## Finding a target mean nearest-neighbour distance among crystals that contain antimony

Among 17 crystals that contain antimony, we seek one whose mean nearest-neighbour distance is 2.1465 Å, to within 0.0400 Å. Runs in UPET 0.3.1 with PET-OMat-S give the mean nearest-neighbour distance candidate by candidate. The mean atomic mass of every candidate is already known:

```
candidate             mean atomic mass (u)
YMgBiSb (P4/nmm)                    110.99
TaBi2SbO10 (P4mm)                    62.90
AlGa2Sb3 (Cc)                        88.62
Ga2SbP (P4/mmm)                      73.05
SrAg4SbP (R3m)                       95.98
ZnGaSbS (R3m)                        72.23
Al2In2BiSbAs2 (Pmm2)                 95.52
Al2In3Sb5 (Imm2)                    100.72
AlIn2SbAs2 (P3m1)                    88.04
Ba2AlSb (Amm2)                      105.85
AlSbPN (P3m1)                        48.43
AlSbAsP (R3m)                        63.66
NiSb (NiAs type)                     90.23
Ga6Sb3AsP2 (P31m)                    76.71
Sr4Sn2BiSbP4 (I4mm)                  86.88
In8SbAs2P5 (R3m)                     84.06
ZnSb (Pbca)                          93.57
```

Earlier results for crystals that contain antimony show a trend: the mean atomic masses and mean nearest-neighbour distances mostly rise together. This trend steers the choice of the next candidate.

The first candidate is Al2In3Sb5, with a mean nearest-neighbour distance of 2.7525 Å.

That is too high, so the next candidate has a lower mean atomic mass: AlSbAsP, at 63.66 u. It gives 2.5229 Å.

Since the value is too high, we choose AlSbPN, whose mean atomic mass is lower at 48.43 u. Its result is 2.1370 Å.

This is the crystal sought. The search takes three runs in all.